We search 9 crystals of four elements for one with a bulk modulus of 160.4 GPa, give or take 7.0 GPa, running PBE in the unnamed code for one candidate at a time.

For each candidate, the mean nearest-neighbour distance is already known from earlier calculations. The table collects these values.

| candidate | mean nearest-neighbour distance (Å) |
|---|---|
| Ba2SrHf3O9 (P4/mmm) | 2.26 |
| Ga2In2Sb3P (R3m) | 2.63 |
| NaLaHf2O6 (Cmmm) | 2.18 |
| Na4MgTe2Cl2 (I4/mmm) | 2.80 |
| Sc2Ni3Ru3C2 (P-4m2) | 2.14 |
| GaIn2SbAs2 (Imm2) | 2.59 |
| Sc6Al2CN (Fm-3m) | 2.41 |
| Zn4CdHg3Se8 (R3m) | 2.54 |
| TaWMoN3 (R3) | 2.20 |

Within crystals of four elements, earlier results show that a larger mean nearest-neighbour distance mostly means a lower bulk modulus. The search relies on this rule for these crystals only. We begin the search at GaIn2SbAs2, which yields 47.2 GPa. Since the value is too low, we try Sc6Al2CN, which has a smaller mean nearest-neighbour distance (2.41 Å). Result: 105.1 GPa. Linear estimate: a mean nearest-neighbour distance of about 2.24 Å. Nearest remaining candidate: Ba2SrHf3O9 (2.26 Å). Result: 156.2 GPa. This is the crystal we want, and the search ends.